Finding a crystal with a set formation energy among crystals that contain antimony

I have 12 crystals that contain antimony to choose from, and I want one with a formation energy of −0.844 eV/atom within 0.070 eV/atom. I compute the formation energy for one candidate at a time, with SevenNet-0 in SevenNet 0.13.0. Here are the known values of the mean nearest-neighbour distance for the candidates, taken from earlier calculations.

```
candidate           mean nearest-neighbour distance (Å)
CuSbS2 (R-3m)                                     2.626
Sn3Sb (I-42d)                                     3.080
BaSrDySbO6 (F-43m)                                2.225
Al6SbAsP4 (Cm)                                    2.402
Sb2SeO2 (I4/mmm)                                  2.451
Ga2SbAs (P3m1)                                    2.540
Sb4TeSO4 (Cmmm)                                   2.461
AlBSbN (P3m1)                                     1.777
BSbO4 (P3_121)                                    1.554
GaIn4Sb4As (Imm2)                                 2.745
GaB3Sb2As2 (P3m1)                                 2.178
InAu2Sb (P-6m2)                                   2.888
```

Among crystals that contain antimony, earlier results show that a larger mean nearest-neighbour distance mostly goes with a higher formation energy. I let this guide which candidate to try.

The first calculation, for Sn3Sb, gives 0.025 eV/atom. Since the result is too high, I moved to CuSbS2, whose mean nearest-neighbour distance is smaller at 2.626 Å. The result is −0.087 eV/atom. The value is above the target. I therefore chose BaSrDySbO6, with its smaller mean nearest-neighbour distance of 2.225 Å, and got −2.708 eV/atom. From a linear estimate over the last two runs, the mean nearest-neighbour distance should be about 2.510 Å. The closest remaining candidate is Ga2SbAs at 2.540 Å, which gives −0.221 eV/atom. Drawing a straight line through the two latest results suggests a mean nearest-neighbour distance of roughly 2.461 Å. The closest remaining crystal is Sb4TeSO4, at 2.461 Å, which yields −0.804 eV/atom. This crystal is the one that matches the target of −0.844 eV/atom, so the search is complete.